## Matching a chosen band gap within a set of crystals that contain carbon

The question here is which of 12 crystals that contain carbon has a band gap of 1.344 eV, within 0.300 eV. We calculate the band gap one candidate at a time, with MGGAC in VASP 6.6.1. Structure relaxation was done in an earlier step, using HSE06+D3.

Each candidate's mean atomic mass is available from the outset and is listed below.

```
candidate	structure	mean atomic mass (u)
Te2C	Pbcn	89
Se2C	Pbcn	57
AuCN	P6mm	74
SiH9C3Cl	P2_1/m	8
CO2	Pbcn	15
CS2	Pnma	25
Se2C	Pnma	57
H3SeC4	P2_1/c	16
Te2C	Pnma	89
CS2	Pbcn	25
AgCN	P6mm	45
CO2	Pnma	15
```

For crystals that contain carbon, earlier calculations suggest that as mean atomic mass rises, band gap tends to fall. The choice of the next candidate follows this trend. First up is CO2 (Pnma). The calculation gives a band gap of 7.904 eV. The result is above the target. Next is Te2C (Pbcn), whose mean atomic mass is higher at 89 u, and it comes out at 1.362 eV. The result lies within the tolerance, which makes this crystal the answer.